Calculations with LDA, carried out in CP2K 2026.2, are used to find the biaxial strain in the (001) plane that brings the density of YIn3 (Cu3Au type) to 7.75 g/cm³, within 0.01 g/cm³. Of all possible settings, only 0, +0.5, +1 and +1.5 % are covered by calculations.

A first calculation at +1 % returns 7.73 g/cm³. The value so far is too low. Since stretching a crystal usually lowers its density, the next setting is +0.5 %, on the side this points to. It gives 7.78 g/cm³. The target of 7.75 g/cm³ lies between the results for the neighbouring settings +0.5 % and +1 %, but neither result is within the tolerance. The closest is +1 %, with 7.73 g/cm³. A straight line between the two results reaches the target at about +0.80 %.